A crystal with a minimum optical phonon frequency of 28 cm⁻¹, within 3 cm⁻¹, was searched for among 13 crystals that contain arsenic. To this end, the minimum optical phonon frequency was computed with MACE, using MACE-MPA-0, for one candidate at a time.

The volume per atom of each candidate, as known from earlier calculations, is listed in the following table.

| candidate | volume per atom (Å³) |
|---|---|
| BAs (wurtzite) | 14.059 |
| Ga5AsP4 (Imm2) | 21.392 |
| AlIn4Sb2As3 (R3m) | 31.019 |
| In3As2P (I-4m2) | 28.625 |
| Al3In2Sb4As (Imm2) | 30.855 |
| GaAlAs2 (P-3m1) | 19.145 |
| Ga2InAsN2 (P3m1) | 16.694 |
| BaSrAs4O12 (P2/m) | 13.558 |
| B4As2PN (R3m) | 11.518 |
| Al6As3P2N (P3m1) | 20.329 |
| Al12BiSb4AsP6 (Cm) | 24.381 |
| MgGa2As2 (R-3m) | 21.712 |
| MgSiAs2 (R-3m) | 18.785 |

Among crystals that contain arsenic, a larger volume per atom has been found in earlier results to go mostly with a lower minimum optical phonon frequency, and the selection was guided accordingly.

The search was started with In3As2P, giving 56 cm⁻¹.

Since the value exceeded the target, AlIn4Sb2As3, with a larger volume per atom of 31.019 Å³, was calculated next, yielding 28 cm⁻¹.

This crystal matches the target of 28 cm⁻¹ within the tolerance and was accordingly taken as the result of the search.